**Finding the strain along [100] under uniaxial stress that gives CaCu2O3 (Pmmn) the volume per atom we want**

Which strain along [100] under uniaxial stress gives CaCu2O3 (Pmmn) a volume per atom of 12.29 Å³, to within 0.01 Å³? We find out by calculating with r2SCAN in VASP. We can only run calculations at -3, -1.5, 0, +1.5 and +3 %, so those are the settings we have to work with.

Running first at 0 %, we get 12.24 Å³. Right now we are too low. Here the physics helps: stretching a crystal usually gives it more volume. That points us to +1.5 %, which gives 12.29 Å³. That falls inside the tolerance around the target, and we are done after two runs.